Dependence of the volume per atom of CdHgTeS (R3m) on the biaxial strain in the (10-10) plane

The question here is which biaxial strain in the (10-10) plane gives CdHgTeS (R3m) a volume per atom of 29.00 Å³, within 0.04 Å³. It is answered by a series of PBEsol calculations in GPAW 26.7.0. Calculations are available only at the settings -1.5, -0.75, 0, +0.75 and +1.5 %.

Starting at 0 %, the calculation produces 29.42 Å³. It is established that stretching a crystal usually gives it more volume. Since the value so far is too high, the search moved to -1.5 %, where the calculation gave 29.02 Å³. The result falls within the tolerance, which ends the search after two runs.